To find out at which share of Ni replaced by Pd the formation energy of Cs2Ni3Se4 (Fmmm) equals -0.76 eV/atom within 0.01 eV/atom, a series of PBE runs was made in VASP. The available runs cover 0, 33.3, 66.7 and 100 %, and nothing in between or beyond.

Starting at 0 %, we get -0.66 eV/atom. An extreme setting was tried first. The value there is too high. Only one direction is left open. Setting 33.3 % is run next. It yields -0.70 eV/atom. That moved toward the target but fell short, so we continue to 100 % and get -0.76 eV/atom. This lands within the tolerance around the target of -0.76 eV/atom, so no further runs are needed.

The table below lists every run from the text above, from first to last.

\begin{tabular}{lr}
\hline
share replaced (\%) & formation energy (eV/atom) \\
\hline
0 & -0.66 \\
33.3 & -0.70 \\
100 & -0.76 \\
\hline
\end{tabular}